**The mean nearest-neighbour distance of crystals that contain aluminium and the search for a target value**

The aim was to find, among 14 crystals that contain aluminium, a crystal with a mean nearest-neighbour distance of 2.89 Å within 0.03 Å. Calculations used PET-OMat-S in UPET, one candidate after another.

The known mean atomic mass of every candidate is listed below.

| candidate | mean atomic mass (u) |
|---|---|
| MnAl5Co2PtIr (Pm) | 69.50 |
| TiTaAl2Co4 (P4/mmm) | 64.81 |
| Cr4AlGa (P4/nmm) | 50.78 |
| Al4InAs2P3 (Cm) | 46.55 |
| YAl2InN4 (Pmmm) | 39.21 |
| TiNb3Al4Ru8 (R-3m) | 77.69 |
| VAlO3 (R-3) | 25.18 |
| AlAuIr3B7 (Pm) | 73.02 |
| Al5Co2NiIr2 (P2/m) | 69.59 |
| AlGaBi4Sb6 (Pm) | 138.60 |
| GaAlP2 (P-4m2) | 39.66 |
| AlIn2SbP2 (P3m1) | 73.39 |
| Zn2Al2O5 (P6_3/mmc) | 29.41 |
| Ti3Al2W3C4 (P-3m1) | 66.43 |

For crystals that contain aluminium, earlier results show that the mean nearest-neighbour distance is mostly larger where the mean atomic mass is higher. The search made use of this.

1. The first candidate is TiNb3Al4Ru8. Its mean nearest-neighbour distance is 2.65 Å.
2. The result falls short of the target. AlGaBi4Sb6, with its higher mean atomic mass of 138.60 u, gives 2.87 Å.

This is the crystal that was sought.